Among 13 crystals of three elements, one is to be found whose effective electron mass equals 0.51 mₑ within a tolerance of 0.02 mₑ. The candidates are calculated one after another, with PBE in Quantum ESPRESSO 7.5.

For each candidate, the band gap has been calculated previously. These values are collected in the table.

```
candidate  structure  band gap (eV)
AlIn5P6         P3m1            0.7
K3SbS4           R3c            2.1
AlIn4P5         Imm2            0.8
Sc4InN5         I4/m            1.0
SiGe3O8         Immm            1.9
Na2HCl          R-3m            4.0
Ba2SnS4         Ama2            2.4
CuBiO2          P3m1            0.9
Al4Ga3As7        R3m            0.8
Ca3Br4F2      I4/mmm            4.1
CaCu2O2     I4_1/amd            1.5
GaAlP2        Pmc2_1            1.5
HfTi2O6         C222            3.7
```

Earlier results for crystals of three elements show that those with a larger band gap mostly have a larger effective electron mass. This is used to guide the choice of the next candidate.

A first calculation is made for Ca3Br4F2, giving 0.60 mₑ. This is too high, so a crystal with a smaller band gap is taken next: HfTi2O6, whose band gap is 3.7 eV. It gives 1.29 mₑ. The result for HfTi2O6 has moved away from the target, contrary to the rule of thumb, so the band gap is evidently not all that matters. The search is nevertheless continued. As the result is too high, AlIn5P6 is taken next, its band gap of 0.7 eV being smaller. The calculation gives 0.06 mₑ. The linear estimate from the last two results is a band gap of about 1.8 eV. Since SiGe3O8, at 1.9 eV, is the closest candidate remaining, it is calculated next, giving 0.26 mₑ. The value lies below the target. A candidate with a larger band gap is therefore needed, and Ba2SnS4, with 2.4 eV, is calculated, giving 0.50 mₑ. Since the target of 0.51 mₑ is met within the tolerance, this crystal is taken as the answer.